Ionisation energy of CdS (zinc blende) as a function of thickness of a film with (110) faces

Calculations with PBE in GPAW 26.7.0 are used to find the thickness of a film with (110) faces at which CdS (zinc blende) has an ionisation energy of 5.979 eV, within 0.002 eV. Runs are possible only at the following settings: 6.3, 10.5, 14.6 and 18.8 Å.

A first run is made at 10.5 Å and gives 5.961 eV. A second run at 6.3 Å is needed, because the first value is too low and one run gives no direction. It yields 5.893 eV. The direction of the last step was incorrect. A run on the opposite side, at 18.8 Å, gives 5.983 eV. The target lies between the results at 10.5 Å and 18.8 Å, so 14.6 Å is run next. It gives 5.978 eV. The target of 5.979 eV is thereby met within the tolerance. No further runs are needed.